The pressure at which PbSb2O6 (R-3m) reaches a given band gap

At what pressure does the band gap of PbSb2O6 (R-3m) come to 2.32 eV, within 0.01 eV? This is answered by calculations with PBEsol, carried out in Quantum ESPRESSO 7.5. The geometries were not relaxed with the method used for the values here, but with PBE. The data set contains runs for 0, 1.5, 3 and 4.5 GPa, and for no other settings.

At 0 GPa, the first calculation gives 2.21 eV.

The first run used a setting at one end of the available range, and its value came out too low. Only settings on one side of it remain, so the next run uses 3 GPa. It gives 2.32 eV.

The result is within the tolerance, so the search stops here.